Target: a transverse speed of sound of 2.52 km/s, within 0.05 km/s, among 10 crystals of two elements. Candidates are run one by one with MACE-MPA-0 in MACE.

Known mean atomic masses of the candidates:

| candidate | structure | mean atomic mass (u) |
|---|---|---|
| AgMo3 | Pm-3n | 98.9 |
| Y2O3 | Pnma | 45.2 |
| SnP2 | Pa-3 | 60.2 |
| Si3Sn | R-3m | 50.7 |
| Co3Pt | Cu3Au type | 93.0 |
| Si2Ge | I-4m2 | 42.9 |
| ZrCo2 | cubic Laves | 69.7 |
| Ge9Sn | R3m | 77.2 |
| NiPt3 | Cu3Au type | 161.0 |
| BaPb5 | P6/mmm | 195.6 |

The choice is guided by earlier results for crystals of two elements: where the mean atomic mass is higher, the transverse speed of sound is mostly lower.

1. Ge9Sn is run first and yields 2.59 km/s.
2. Above the target. A higher mean atomic mass is tried with Co3Pt (93.0 u), which gives 3.03 km/s.
3. The result for Co3Pt moved away from the target, against the rule of thumb. Mean atomic mass is not all that counts. The search goes on. Since the value lies above the target, AgMo3 follows, with its higher mean atomic mass of 98.9 u. It yields 2.49 km/s.

That matches the target of 2.52 km/s, so this is the crystal sought. The search ends after three runs.